To pin down the strain along [111] under uniaxial stress at which Si (diamond) had a band gap of 0.92 eV, within 0.02 eV, a series of G0W0@PBE runs was made in ABINIT 10.8.3. The structures used here had first been relaxed with PBEsol. Only a fixed set of settings was available for the simulations: -3, -2, -1 and 0 %.

The initial run was made at 0 % and gave 1.13 eV. The first run had used the setting at one end of the range, and its value came out too high. That left only settings on one side, so the next run used -1 %, which gave 1.03 eV. Drawing a straight line through the two latest results suggested about -2.1 %. The nearest setting, -2 %, gave 0.92 eV. With that, the target of 0.92 eV was met, and the search stopped.